Finding the strain along [010] under uniaxial stress that gives Si5GeN8 (Pm) a target density

We look for the strain along [010] under uniaxial stress at which Si5GeN8 (Pm) has a density of 3.66 g/cm³, within 0.01 g/cm³, using PET-MAD-S 1.6 calculations in UPET. Calculations are available only at the following settings: -2.4, -1.2, 0, +1.2 and +2.4 %.

We start at 0 % and obtain 3.60 g/cm³.

The value so far is too low. Since stretching a crystal usually lowers its density, the next run moves to -2.4 %, which gives 3.66 g/cm³.

The search is complete, since the result now meets the target of 3.66 g/cm³ within the tolerance. It used two runs.